Which of 11 films that contain arsenic has an ionisation energy of 5.069 eV, within 0.020 eV? Candidates are calculated one after another with LDA in VASP. The geometries used here come from an earlier relaxation with PBEsol. Below, the band gap of each candidate is given as found in earlier calculations.

| candidate | crystal structure | film | band gap (eV) |
|---|---|---|---|
| Al2GaIn2As5(010) | Cm | 8.3 Å | 1.1 |
| GaAs(11-20) | wurtzite | 8.0 Å | 1.3 |
| LiAsSe2(110) | C2/m | 16.2 Å | 0.2 |
| CdGeAs2(110) | I-42d | 4.2 Å | 0.9 |
| Al4GaAs5(100) | Imm2 | 8.0 Å | 1.1 |
| In3SbAs2(110) | – | 13 Å, Sb at the surface | 0.2 |
| AlIn2AsP2(11-20) | P3m1 | 8.2 Å | 1.2 |
| Al3AsP2(11-20) | P3m1 | 7.8 Å | 1.2 |
| GaInAsN(11-20) | P3m1 | 7.5 Å | 0.5 |
| InAs(110) | – | 13 Å, As at the surface | 0.5 |
| Ga2SbAs(11-20) | R3m | 8.3 Å | 0.7 |

In earlier results for films that contain arsenic, crystals whose band gap is larger mostly had a higher ionisation energy. The search follows this rule within the family.

Starting with CdGeAs2(110) gives 5.527 eV.

Too high a value calls for a smaller band gap. The candidate In3SbAs2(110), with 0.2 eV, is calculated next and gives 4.670 eV.

Since the result falls short of the target, Ga2SbAs(11-20) follows, its band gap being larger at 0.7 eV. The result is 4.912 eV.

No match was found. Judging by the results gathered and the rule used to steer the search, the expected band gap lies between 0.7 eV and 0.9 eV, but none of the candidates not yet tried falls within it. Of the crystals computed, Ga2SbAs(11-20) came closest, at 4.912 eV.